For AlBN2 (Pmma), which pressure gives a volume per atom of 10.913 Å³ within 0.080 Å³? Calculations with rev-vdW-DF2 in VASP decide. Runs can be made only at 0, 1.5, 3 and 4.5 GPa.

Run 1 (0 GPa): 11.670 Å³. The value so far is too high. Since pressure lowers the volume per atom, the next setting is 3 GPa, on the side this indicates. It gives 10.744 Å³. The target lies between the results at 0 GPa and 3 GPa, so 1.5 GPa, between them, is next. It gives 11.123 Å³. The available settings do not reach 10.913 Å³ within the tolerance. The bracketing neighbours are 1.5 GPa and 3 GPa, and the closer of the two is 3 GPa, with 10.744 Å³. Joining the two results by a straight line, the target corresponds to about 2.3 GPa.

Table of runs, in the order performed:

```
pressure (GPa)  volume per atom (Å³)
0                             11.670
3                             10.744
1.5                           11.123
```